# Pressure required for a given density of states near the Fermi level of GaCo (CsCl type)

Calculations with r2SCAN+SOC in the unnamed code are used to find the pressure that brings the density of states near the Fermi level of GaCo (CsCl type) to 0.53 states/eV per atom within 0.01 states/eV per atom. Only the following settings can be evaluated: 0, 5, 10, 15 and 20 GPa.

The first run, at 15 GPa, gives 0.55 states/eV per atom. The result lies above the target. To establish the direction, a second run is carried out at 5 GPa, which yields 0.59 states/eV per atom. Using a linear estimate from the last two runs, the target lies at about 20.0 GPa. The nearest available setting, 20 GPa, gives 0.53 states/eV per atom. The result is close enough to the target, and the search stops after three runs.

For reference, the complete set of runs is tabulated below in the sequence in which they were carried out.

```
pressure (GPa),DOS within 0.2 eV of the Fermi level (states/eV per atom)
15,0.55
5,0.59
20,0.53
```